You wanted to know at which biaxial strain in the (001) plane Ga3Ni9C (P4/mmm) has a strain normal to the plane of -1.4 %, to within 0.2 %. I ran PBE in VASP at several settings to find out. For the setting itself, the options are limited to -1.5, -0.75, +0.75 and +1.5 %.

I started at +0.75 %, which gave -1.0 %. With the current value too high, and given that a crystal that is stretched in a plane usually gets thinner across it, the sensible next step was +1.5 %. It produced -2.0 %. Neither of the adjacent settings +0.75 % and +1.5 % gets within the tolerance, although -1.4 % lies between what they give. The best of them is +0.75 %, with -1.0 %. By linear interpolation the target would be reached at about +1.05 %, which is not one of the available settings.